The Debye temperature of Al2CoRu (P4/mmm) depends on the share of Co replaced by Rh. We look for the setting that gives 536 K, within 3 K. Each run uses PET-OMat-S in UPET. Our data set gives results at 0, 33.3, 66.7 and 100 % only.

We start at 66.7 %. The result is 516 K. We fall short of the target. A second run at 0 % shows the direction. It gives 542 K. The target lies between the results at 0 % and 66.7 %. So we try 33.3 %, between the two. It gives 526 K. The target of 536 K sits between the results of 0 % and 33.3 %, two adjacent settings. Neither is close enough. So the search stops here. The nearer one is 0 %, which gives 542 K. A straight line between them meets the target at about 12 %.